### Tuning the strain normal to the plane of BaZrTe6 (Amm2) by varying the biaxial strain in the (001) plane

I wanted to know at which biaxial strain in the (001) plane the strain normal to the plane of BaZrTe6 (Amm2) would come to -1.64 %, within 0.10 %. This was worked out with PBE+D3(BJ) calculations in the unnamed plane-wave code. Runs were possible only at the settings -3, -1.5, +1.5 and +3 %, so the calculations were limited to these values.

The first run, at -3 %, gave 1.36 %. At this point the value was too high. From physics, a crystal that is stretched in a plane usually gets thinner across it. Following this, +1.5 % was run next and gave -0.71 %. A linear estimate from the last two runs put the target at about +3.5 %. The closest setting available was +3 %, and the run there gave -1.60 %. This result was close enough to the target of -1.64 %, and the search was stopped after three runs.